# Crystals that contain aluminium: looking for a suitable minimum direct gap

To find a crystal with a minimum direct gap of 2.39 eV (within 0.10 eV) among 14 crystals that contain aluminium, I ran PBE calculations in VASP, one candidate after another. The mean atomic mass of every candidate is already known and is listed below.

```
candidate     structure  mean atomic mass (u)
LiAlTe2           I-42d                    72
LuYAl2O6             Pm                    41
Sc2AlGaN4           R3m                    30
Al4Ga3As7           R3m                    60
AlBAs2              R3m                    47
Al2GaInCd2O8         Pm                    42
ScAlO3              R32                    24
ScAlB2N4             Pm                    19
LuSc3AlN5           R3m                    41
Al6BiSb5          P-4m2                    82
YAlInN3              Cm                    45
AlGaIn6Se8         Amm2                    89
ScAlN2            P-4m2                    25
AlGa2N3              R3                    35
```

Within crystals that contain aluminium, earlier results point to a smaller minimum direct gap for those with a higher mean atomic mass in most cases, so I used that as a guide.

For LuYAl2O6, the first candidate, the minimum direct gap came out as 3.84 eV. Since the result is above the target, I picked LiAlTe2, whose mean atomic mass is higher, at 72 u. It came out at 2.45 eV. This crystal fits the target, so no further candidates needed checking.